Solution: choosing among crystals of space group Cc by effective electron mass

We look among 12 crystals of space group Cc for one with an effective electron mass of 0.385 mₑ, within 0.080 mₑ. Each candidate is calculated separately with r2SCAN in the unnamed plane-wave code.

Before starting, it helps to collect what earlier calculations tell us about the band gap of each candidate:

| candidate | band gap (eV) |
|---|---|
| ScAlInN3 | 2.81 |
| SiGe5N8 | 3.29 |
| TiGeN2O | 2.97 |
| MgAg2SnTe3S | 0.39 |
| ZrSiN2O | 3.81 |
| Sb2TeSeS | 1.25 |
| Ge3Sn3N8 | 1.59 |
| YScAlN3 | 2.62 |
| BaSrIn2O5 | 1.49 |
| Ge2SiN4 | 3.17 |
| HfSiN2O | 4.16 |
| GaCdCuS3 | 0.69 |

In earlier work on crystals of space group Cc, crystals with a larger band gap mostly had a larger effective electron mass. We rely on this trend, within crystals of space group Cc, to pick the next candidate.

We start with GaCdCuS3 and obtain 0.142 mₑ. With the value too low, the next choice is Sb2TeSeS, which has a larger band gap of 1.25 eV and gives 0.356 mₑ. The answer is Sb2TeSeS: its result, 0.356 mₑ, meets the target. In total, two runs were needed.